Which of the crystals that contain molybdenum reaches a wanted maximum atomic spin moment

Here I try to find, out of 10 crystals that contain molybdenum, one whose maximum atomic spin moment is 2.0 μB within 0.1 μB. Each candidate is calculated separately with PBEsol in SIESTA. The geometries used here had been relaxed with PBE in advance.

I list below the density of states near the Fermi level of each candidate, as known from earlier calculations.

| candidate | DOS within 0.2 eV of the Fermi level (states/eV per atom) |
|---|---|
| MnMoB2 (I4_1md) | 0.479 |
| Ta4Co2WMo (P4/mmm) | 0.690 |
| Ti2Cr2MoN5 (R3m) | 0.354 |
| TaCo6Mo (P4/mmm) | 1.032 |
| CoRu2Mo (P-6m2) | 1.143 |
| FeMoB2 (I4_1md) | 0.450 |
| Co6WMo (P4/mmm) | 0.810 |
| TiAlCoMo (F-43m) | 1.173 |
| FeMo (P4/mmm) | 0.800 |
| Cr2MoN3 (Immm) | 0.418 |

My choice was guided by earlier results for crystals that contain molybdenum. In these, a higher density of states near the Fermi level mostly comes with a smaller maximum atomic spin moment.

Cr2MoN3 comes first, and its maximum atomic spin moment is 2.5 μB. That is too high, so I take a crystal with a higher density of states near the Fermi level next: Ta4Co2WMo, with 0.690 states/eV per atom. It gives 1.0 μB. A linear estimate from the last two results points to a density of states near the Fermi level near 0.509 states/eV per atom. The closest remaining candidate is MnMoB2, at 0.479 states/eV per atom, which gives 2.0 μB. It matches the target of 2.0 μB, so the search ends with this crystal.